## Searching crystals of three elements for a target minimum direct gap

The question is which of 10 crystals of three elements comes within 0.060 eV of a minimum direct gap of 2.169 eV. Calculations with PBE+D2 in Quantum ESPRESSO check one candidate at a time. The geometries are those relaxed beforehand with PBE+D3(BJ). Already known for each candidate is the mean atomic mass, listed here:

```
candidate          mean atomic mass (u)
MgSn3O4 (Pmm2)                       56
ZnCd3Se4 (I-42m)                     90
ZrIN (Pmmn)                          77
GaInSe2 (P3m1)                       86
MgIn2Se4 (spinel)                    81
ZrNCl (R-3m)                         47
In2SeS (P-3m1)                       85
MgSnO2 (P4mm)                        44
Mo2TeSe3 (P3m1)                      93
Sb2Te2Se (R-3m)                     116
```

The choice follows a trend seen in earlier results for crystals of three elements. Those with a higher mean atomic mass mostly have a smaller minimum direct gap.

For GaInSe2, the first candidate, the calculation gives 0.447 eV.

That is too low, so the next candidate has a lower mean atomic mass: ZrNCl, at 47 u. It gives 2.152 eV.

This is the crystal sought. The search takes two runs in all.